At which biaxial strain in the (001) plane does the minimum direct gap of ZrO2 (P4_2/nmc) equal 4.19 eV, within 0.01 eV? Calculations with PBEsol in Quantum ESPRESSO 7.5 settle it. Only -1.5, -1, -0.5 and 0 % can be used. Other settings are not available for runs.

At 0 %, the first calculation gives 4.12 eV.

No setting lies past the one used first. That first value was too low. The search can therefore move in one direction only. It moves to -1 %, which gives 4.19 eV.

The target is met at -1 %, with 4.19 eV. In all, two runs were made.